The question is at which biaxial strain in the (001) plane the volume per atom of CoSn2 (I4/mcm) reaches 19.429 Å³, within 0.060 Å³. Calculations with PET-OMat-S in UPET are used to answer it. No settings other than -1.5, 0, +1.5 and +3 % can be run.

At +1.5 %, the first calculation gives 18.994 Å³. So far the value is too low. The relevant fact is that stretching a crystal usually gives it more volume. Accordingly, +3 % is tried next. Its result is 19.405 Å³. With this value the target is reached within the tolerance. The search is complete.